At which pressure does the mean nearest-neighbour distance of Ga3Au (Pm-3n) come to 2.687 Å, within 0.005 Å? We determine this with vdW-DF-cx in SIESTA. Only the settings 0, 2.5, 5 and 10 GPa are open to calculation.

The first run, at 0 GPa, gives 2.711 Å. So far the result is too high, and pressure usually brings the atoms closer together. The search therefore continues with 2.5 GPa and obtains 2.685 Å. The value falls within the tolerance, and the search concludes here.